For Si4Sn3C (Pm), we look for the pressure that gives a lattice parameter a of 5.629 Å within 0.002 Å, using r2SCAN+rVV10 calculations in VASP. Runs are possible only at 0, 0.5, 1 and 2 GPa, and the search therefore stays within this set.

The first run, at 0 GPa, gives 5.636 Å.

So far the value is too high. We know that pressure usually shortens the lattice parameters. The next run therefore uses 0.5 GPa and returns 5.624 Å. No setting meets the tolerance. The results for 0 GPa and 0.5 GPa, which are neighbours, bracket the target of 5.629 Å. We report 0.5 GPa, with 5.624 Å, as the closest, and linear interpolation places the target near 0.29 GPa.